# Search for a target band gap among crystals of 5 elements

The question was which of 11 crystals of 5 elements had a band gap of 3.701 eV, within 0.100 eV. I calculated the band gap for one candidate at a time with PBE in GPAW 26.7.0.

I started from the formation energy values that earlier calculations had produced for the candidates:

| candidate | structure | formation energy (eV/atom) |
|---|---|---|
| HfSiGeSnO8 | Pmmm | -2.12 |
| SrZrTiPbO6 | Pmm2 | -2.79 |
| Cs2SnPbI3Cl3 | Pmmm | -1.29 |
| SrCaWMoO8 | I-4 | -2.60 |
| SiGe3C2S2O2 | P1 | -0.33 |
| KScTaBiO6 | P4mm | -2.17 |
| Ca3Zn6Bi2As3P | P31m | -0.51 |
| Zr2Hf2TiWN6 | C2 | -1.41 |
| NbCrW2AsP | P4mm | -0.15 |
| BaSrTiSnO6 | Pmm2 | -2.63 |
| YScAlInO6 | R3 | -2.82 |

In earlier results for crystals of 5 elements, the band gap was mostly smaller when the formation energy was higher, which I used to pick the next candidate.

I started with SrZrTiPbO6, which gave 2.385 eV. That was too low, so I took a crystal with a lower formation energy next: YScAlInO6, with a formation energy of -2.82 eV/atom. It gave 3.752 eV. That was within the tolerance of the target, so this crystal was the one I was looking for.